Exercise: find the share of Al replaced by In for which the Poisson's ratio of AlSb (zinc blende) equals 0.288 to within 0.001. We use PBEsol, as implemented in VASP. Only the settings 0, 25, 50, 75 and 100 % are available for the calculations.

We begin at 50 %. The result is 0.283.
We are below the target. To find the direction, we make a second run at 100 %. It yields 0.299.
A linear estimate from the last two runs gives about 66 %. The nearest setting we can use is 75 %. There the value is 0.288.
This lies within the tolerance, so we are done.